# Crystals of space group P6_3/mmc screened for a given maximum zone-centre phonon frequency without LO shift

Among 12 crystals of space group P6_3/mmc, we looked for a crystal with a maximum zone-centre phonon frequency without LO shift of 309.76 cm⁻¹, within 30.00 cm⁻¹. Each candidate was calculated separately with PBEsol in VASP.

For each candidate, the mean nearest-neighbour distance was available from previous calculations. These values are listed here.

```
candidate  mean nearest-neighbour distance (Å)
Ti3GeC2                                  2.200
CsZnBr3                                  2.836
KZnAs                                    2.788
Ti2InC                                   2.330
CdWN2                                    2.195
KTaO2                                    2.259
Au                                       2.876
CeIrAs                                   2.670
LiInO2                                   1.880
InC                                      2.216
TaB2                                     1.952
NaHgSb                                   3.004
```

The choice of the next candidate followed earlier results for crystals of space group P6_3/mmc, in which a larger mean nearest-neighbour distance was mostly accompanied by a lower maximum zone-centre phonon frequency without LO shift. CsZnBr3 was taken first, and its maximum zone-centre phonon frequency without LO shift came out at 198.90 cm⁻¹. The result was below the target, and we moved to a smaller mean nearest-neighbour distance with CeIrAs (2.670 Å), which gave 241.01 cm⁻¹. The last two results, joined by a straight line, suggested a mean nearest-neighbour distance of about 2.399 Å. The next run was therefore for Ti2InC, at 2.330 Å, and gave 649.77 cm⁻¹. At this point the search was ended. The results gathered over three runs and the rule behind the search indicated a mean nearest-neighbour distance between 2.330 Å and 2.670 Å for the wanted crystal, but no candidate that had not yet been tried lay there. The closest value recorded was 241.01 cm⁻¹, found for CeIrAs.